Calculations with CP2K at the optB88-vdW level were carried out candidate by candidate to find which of 11 crystals that contain bismuth has a density of 5.358 g/cm³ within 0.100 g/cm³.

The previously known mean atomic masses of the candidates are collected in the following table.

| candidate | mean atomic mass (u) |
|---|---|
| AlGaBi2 (P-4m2) | 128.67 |
| Ba3SrBi2 (Immm) | 152.93 |
| LiIn2BiSe2 (I-4m2) | 100.58 |
| Ca3BiN (Pm-3m) | 68.64 |
| SrBiS2F (P4/nmm) | 75.94 |
| GeSnBi2Te5 (R3m) | 138.59 |
| AlGaBi2 (I-42d) | 128.67 |
| InAu2Bi3 (P4/mmm) | 189.28 |
| Bi2TeO2 (R3m) | 115.51 |
| GeBi2Te4 (R3m) | 143.00 |
| Bi2Te2Se (R-3m) | 150.43 |

In earlier results for crystals that contain bismuth, crystals with a higher mean atomic mass mostly had a higher density as well, which guides the selection here.

We began with Ca3BiN, whose density comes out as 4.807 g/cm³. The value lies below the target, and the next candidate, SrBiS2F, has a higher mean atomic mass of 75.94 u. It yields 5.398 g/cm³. With this result, the search has found the crystal it was looking for, after two runs.